At what pressure does the lattice parameter c of ScAuGe (P6_3mc) reach 6.7856 Å, within 0.0100 Å? This is determined by calculations with PBE in CP2K. Runs may be made at 0, 2.5, 5 and 10 GPa. No other settings are possible.

The initial run at 2.5 GPa gives a value of 6.8320 Å. It is known that pressure usually shortens the lattice parameters. With the current value too high, this points to 10 GPa as the next setting, which gives 6.6306 Å. The last two runs, joined by a straight line, point to about 4.2 GPa. At 5 GPa, the nearest setting available, the result is 6.7590 Å. The settings 2.5 GPa and 5 GPa are adjacent, and the target, 6.7856 Å, falls between their results. Neither lies within the tolerance, so the search ends without a match. The nearest result is that of 5 GPa, 6.7590 Å. Linear interpolation places the target at about 4.1 GPa.